The aim is to find which of 11 crystals with the wurtzite structure has a maximum zone-centre phonon frequency without LO shift of 578 cm⁻¹, within 20 cm⁻¹. The maximum zone-centre phonon frequency without LO shift is calculated for one candidate at a time with LDA in SIESTA. Earlier calculations give the following values of bulk modulus for the candidates.

```
candidate	bulk modulus (GPa)
InSb	46.71
InN	134.25
BN	408.56
MgS	59.02
GaAs	73.40
InP	69.53
MgTe	38.86
HgS	82.23
HgTe	47.89
GaP	86.85
GaN	197.89
```

Earlier results for crystals with the wurtzite structure show that a higher bulk modulus mostly goes with a higher maximum zone-centre phonon frequency without LO shift. This tendency guided the choice of candidates.

Starting with BN, the calculated value is 1138 cm⁻¹.

The result lies above the target, so GaN, whose bulk modulus is lower at 197.89 GPa, is calculated next. It yields 697 cm⁻¹.

A straight line through the last two results puts the target at a bulk modulus of about 141.04 GPa. Of the remaining candidates, InN comes nearest, with 134.25 GPa, and gives 579 cm⁻¹.

Its value lies within the tolerance, and it is thus the crystal sought.